We seek the share of In replaced by Ag at which CaIn2 (P6_3/mmc) attains a lattice parameter c of 7.7162 Å to within 0.0080 Å, determining it through PET-OMat-S calculations in UPET. Calculations are available only at 0, 4.17, 8.33 and 25 %, so the answer has to be drawn from these settings.

The opening run is made at 25 % and returns 7.4754 Å. A value that is too low at the very end of the range leaves only the settings on one side to be tried, and the search accordingly moved to 8.33 %, where the result was 7.6749 Å. Linear estimation from the two most recent results places the target near 4.9 %. The closest setting on offer is 4.17 %, where the result is 7.7121 Å. The result is therefore close enough to the target, and the search concluded after three runs.

For reference, the table below lists every run discussed so far, arranged in the sequence in which it was performed.

```
share replaced (%)   c (Å)
25                  7.4754
8.33                7.6749
4.17                7.7121
```